## Search over pressure for a target change in volume per atom of HfTi2NbN4 (P2/m)

The pressure giving a change in volume per atom of -2.768 % ± 0.200 % for HfTi2NbN4 (P2/m) is sought. Runs are made with PW91 in SIESTA. Only the settings 4, 8, 12 and 16 GPa are available for calculation.

Starting at 16 GPa, a value of -5.072 % is found. 12 GPa was chosen next, because the first run, made at one end of the range, had given a value that was too low and left settings on only one side. It gave -3.934 %. The linear estimate is about 7.9 GPa. Nearest setting: 8 GPa. Result: -2.717 %. This is within the tolerance, and the search ends.

The table below lists each run described above, in the sequence in which it was made.

<table>
<tr><th>pressure (GPa)</th><th>change in volume (%)</th></tr>
<tr><td>16</td><td>-5.072</td></tr>
<tr><td>12</td><td>-3.934</td></tr>
<tr><td>8</td><td>-2.717</td></tr>
</table>